This study addressed the biaxial strain in the (0001) plane required for a minimum direct gap of 1.81 eV in GaN (wurtzite), within 0.01 eV. The minimum direct gap was calculated with PBEsol using SIESTA 5.4.2. Only the settings -0.75, 0, +0.75 and +1.5 % were available for the calculations.

At 0 %, the initial run resulted in 1.87 eV. The value so far was too high, so a second calculation was performed at −0.75 % to determine the direction. This gave 1.90 eV.

A linear estimate from the last two runs placed the target near +1.50 %. The run at +1.5 %, the closest available setting, yielded 1.70 eV. The results at 0 % and +1.5 % bracketed the target. A run at +0.75 %, within this interval, gave 1.81 eV. With this value within the tolerance, the search ended.